**Finding the right share of Ga replaced by B for a chosen formation energy in AlGa2In2Sb5 (C222_1)**

The question here is which share of Ga replaced by B brings the formation energy of AlGa2In2Sb5 (C222_1) to −0.1057 eV/atom, within 0.0200 eV/atom. We answer it with r2SCAN calculations in VASP 6.6.1. Results can be obtained for 0, 25, 50, 75 and 100 % and nothing in between.

A first calculation at 75 % yields 0.0707 eV/atom. The value is above the target, and it is not yet clear which way the setting should change. At 25 % the result is −0.1175 eV/atom. That is within the tolerance, so the search ends here after two runs.